## Search among crystals of 5 elements for a crystal with a specified Debye temperature

We searched 15 crystals of 5 elements for a crystal whose Debye temperature equals 156.7 K to within 20.0 K, calculating one candidate at a time with PET-MAD-S 1.6 in UPET 0.3.1. Previously calculated values of the mean nearest-neighbour distance for the candidates are summarised below.

```
candidate      structure  mean nearest-neighbour distance (Å)
HfSiGePbO8           P-1                                 1.87
Mg3CdTe2SeS         Pmm2                                 2.61
Al2Ga2Bi2SbP          C2                                 2.53
Al5InSbAs3P2          P1                                 2.45
Hg2GeSnBi3P           P1                                 2.60
Al3Ga2InP5N           Cm                                 2.23
GaIn2Cu3Se3S3       P31m                                 2.37
Al3Ga3SbAs3P2         Cm                                 2.42
YSc4AlIn2N8         C2/m                                 2.23
NaLi2Sc3N3Cl3         Cm                                 2.29
Cd6Hg2Te6SeS         R3m                                 2.72
HfSiGe3SnN8           Pm                                 1.85
LuSbPNF2              Pm                                 2.14
Si6Ge4SnPbC4          Pm                                 2.07
Y2ScAlGaN5            Cm                                 2.11
```

The choice was guided by earlier results for crystals of 5 elements, in which a larger mean nearest-neighbour distance mostly went with a lower Debye temperature.

A first calculation for YSc4AlIn2N8 yielded a Debye temperature of 673.3 K. The value was above the target. A crystal with a larger mean nearest-neighbour distance, Mg3CdTe2SeS at 2.61 Å, was calculated next and yielded 220.9 K. The next candidate, Cd6Hg2Te6SeS, was chosen for its larger mean nearest-neighbour distance of 2.72 Å, because the previous value was too high. It gave 153.1 K. With this result, the crystal that was looked for had been found.